Adjusting biaxial strain in the (110) plane to reach a chosen mean nearest-neighbour distance in Li2La2Ti3O10 (I4/mmm)

The mean nearest-neighbour distance of Li2La2Ti3O10 (I4/mmm) should come to 1.980 Å (tolerance 0.001 Å). The biaxial strain in the (110) plane is varied, and each setting is calculated with PBEsol in VASP 6.6.1. We can set up runs at -0.75, 0, +0.75 and +1.5 % and at no other setting.

The first setting tried is 0 %, which gives 1.976 Å.

Current value too low. As stretching a crystal usually moves its atoms apart, +0.75 % is the setting to try now. It gives 1.980 Å.

That is within the tolerance of the target, so the search stops here.